## The density of FeF2 (rutile) as a function of biaxial strain in the (001) plane

The goal is a density of 4.33 g/cm³ for FeF2 (rutile), with a tolerance of 0.01 g/cm³. We vary the biaxial strain in the (001) plane and calculate each case with r2SCAN in VASP. The available settings are limited to -1, 0, +1 and +2 %. Other settings cannot be computed.

Our first run is at -1 %. It yields 4.38 g/cm³. Here the result is too high. Since stretching a crystal usually lowers its density, we can tell where to look rather than guess. The next run uses 0 %, and it yields 4.33 g/cm³. This meets the target of 4.33 g/cm³ within the tolerance. The search took two runs.